**Worked exercise: finding the biaxial strain in the (001) plane that gives TiCo3Rh3Mo (P4mm) a chosen mean nearest-neighbour distance**

Exercise: find the biaxial strain in the (001) plane for which the mean nearest-neighbour distance of TiCo3Rh3Mo (P4mm) equals 2.571 Å to within 0.001 Å. We use PET-OMat-S, as implemented in UPET. The calculations are limited to the settings -0.8, 0, +0.8 and +1.6 %.

Start with a run at 0 %. This gives 2.567 Å.

The value so far is too low. We know that stretching a crystal usually moves its atoms apart. This tells us which side to search. The next setting is +1.6 %, and it gives 2.571 Å.

The value matches the target within the tolerance. The search is complete after two runs.